Searching crystals that contain selenium for a chosen band gap

This search goes through 11 crystals that contain selenium, calculating one band gap at a time with HSE12s in VASP 6.6.1, until one comes within 0.07 eV of 1.35 eV. For the structure relaxation, r2SCAN+D3(BJ) was used, which is not the method behind the values shown here. We already have the mean atomic mass for all candidates, as listed below.

```
candidate	structure	mean atomic mass (u)
Al2TeSe	P-3m1	65.1
TiTeSe2	Pm	83.4
InSe	P-6m2	96.9
GaSe	P-6m2	74.3
Ga2TeSe	P-3m1	86.5
SiSe2	Ibam	62.0
Ga4In2Se9	C2/m	81.3
In2Se3	P-3m1	93.3
ZrSeS	P3m1	67.4
AlSe	P-6m2	53.0
In2TeSe	P-3m1	109.1
```

Among crystals that contain selenium, earlier results suggest that the band gap is mostly smaller when the mean atomic mass is higher. The search makes use of this trend. The first candidate is Al2TeSe, with a band gap of 1.54 eV. Since the result is above the target, we look for a higher mean atomic mass. ZrSeS, at 67.4 u, gives 1.34 eV. Since this is close enough to 1.35 eV, we have found the crystal and stop here after two runs.